Target: a density of 6.93 g/cm³ ± 0.01 g/cm³ for SnO2 (rutile). Setting varied: biaxial strain in the (100) plane. Method: PBEsol in the unnamed plane-wave code. Runs are available only at -3, -1.5, 0, +1.5 and +3 %.

At 0 %, the starting point, the result is 6.85 g/cm³. The current value is too low, and stretching a crystal usually lowers its density. This points to -1.5 % as the next setting. It gives 6.92 g/cm³. This meets the target of 6.93 g/cm³ within the allowed deviation. No further runs are needed.